Search for a target formation energy among crystals that contain manganese

Calculations with LDA in VASP 6.6.1, made for one candidate at a time, are used to identify which of 11 crystals that contain manganese has a formation energy of 0.64 eV/atom, within 0.09 eV/atom.

Earlier calculations give the mean nearest-neighbour distance of each candidate, as listed below.

| candidate | structure | mean nearest-neighbour distance (Å) |
|---|---|---|
| Sr2TiMnO6 | Fm-3m | 2.04 |
| Mn2CoIrSi2 | Pmc2_1 | 2.30 |
| MnSe2 | Pa-3 | 2.38 |
| Mn2SiO4 | I-42m | 1.74 |
| MnNi2Cu | Cmmm | 2.45 |
| MnAg | CsCl type | 2.69 |
| MnCoC2O6 | R-3 | 1.45 |
| MnPdSeO | Cm | 2.05 |
| Mn3Mo3Sn2 | Pm | 2.49 |
| BaMnSO2 | P4/mmm | 2.20 |
| MnFe2CoNi8 | Pmmm | 2.43 |

Among crystals that contain manganese, a larger mean nearest-neighbour distance has mostly gone with a higher formation energy in earlier results. The choice of candidate follows this. The search starts with Mn3Mo3Sn2, whose formation energy is found to be 0.16 eV/atom. A larger mean nearest-neighbour distance is needed after this low result, and MnAg, at 2.69 Å, is calculated next, giving 0.63 eV/atom. The result matches the target of 0.64 eV/atom within the tolerance, so this is the crystal that was looked for.